## The band gap of WMoSe4 (P-6m2) as a function of biaxial strain in the (0001) plane

We want to find the biaxial strain in the (0001) plane at which WMoSe4 (P-6m2) has a band gap of 0.68 eV, to within 0.01 eV. The calculations use PBE+D3(BJ) in GPAW 26.7.0. Calculations can be done at -1.2, 0, +1.2 and +2.4 % and at no other settings.

The first run, at 0 %, gives 0.77 eV.

The value is too high, and one run alone does not show the direction, so we add a run at +2.4 %. Result: 0.68 eV. This is within the tolerance, and no further runs are needed.